SrTiO3 (cubic perovskite): adjusting biaxial strain in the (001) plane to reach a chosen band gap

We want to find the biaxial strain in the (001) plane at which the band gap of SrTiO3 (cubic perovskite) reaches 4.032 eV, within 0.005 eV. To answer this, we run calculations with PBE0 in VASP. For the geometry, we rely on a prior relaxation with LDA. We can only run the calculations at -1.6, -0.8, 0, +0.8 and +1.6 %.

At +1.6 %, our first run yields 3.988 eV. I start at one end of the range, and the result falls short. This leaves settings on one side only. With +0.8 %, the value becomes 4.033 eV.

This lies within the tolerance of the target, so the search ends after two runs. By interpolation between the runs, the value of exactly 4.032 eV corresponds to about +0.818 %.